Which of the films with (100) faces has the ionisation energy we want

Out of 15 films with (100) faces, which one has an ionisation energy of 5.6 eV, within 0.1 eV? We calculate ionisation energy one candidate at a time with rev-vdW-DF2 in VASP 6.6.1. All structures had already been relaxed with PBEsol before these calculations. From earlier calculations we already know the band gap for every candidate. The table lists them.

\begin{tabular}{lrrr}
\hline
candidate & crystal structure & film & band gap (eV) \\
\hline
LiSbTe2(100) & P-42\_1m & 7.3 Å & 0.85 \\
HfO2(100) & P4\_2/nmc & 3.6 Å & 3.82 \\
AlGa2As3(100) & Imm2 & 10.1 Å & 0.74 \\
ZnO(100) & – & 11 Å, Zn at the surface & 1.01 \\
TiO2(100) & P2\_1/c & 4.7 Å & 2.37 \\
Sr2TiSnO6(100) & I4/m & 11.2 Å & 2.62 \\
Ge2SnPb(100) & Pmn2\_1 & 4.4 Å & 0.22 \\
ZrO2(100) & Pca2\_1 & 13.1 Å & 3.56 \\
Zn3CdO4(100) & – & 11 Å, Cd at the surface & 0.68 \\
LiSiNO(100) & Pca2\_1 & 13.0 Å & 3.57 \\
CsCuO(100) & Cmcm & 11.8 Å & 0.54 \\
In2TeS(100) & Pmn2\_1 & 6.3 Å & 0.19 \\
NaMgAs(100) & P4/nmm & 10.9 Å & 0.72 \\
TeSe5(100) & C2 & 21.1 Å & 0.46 \\
HfTiO4(100) & C2/m & 10.0 Å & 2.00 \\
\hline
\end{tabular}

Looking at earlier results for films with (100) faces, we see that a larger band gap usually comes with a higher ionisation energy. That tells us where to look. First up is ZnO(100): 5.9 eV. Since the result is above the target, we pick Zn3CdO4(100) with its smaller band gap of 0.68 eV. That gives 5.8 eV. Too high. Next is TeSe5(100), whose band gap is smaller at 0.46 eV, and it gives 5.6 eV. This one meets the target of 5.6 eV within the tolerance, which makes it the crystal we were after.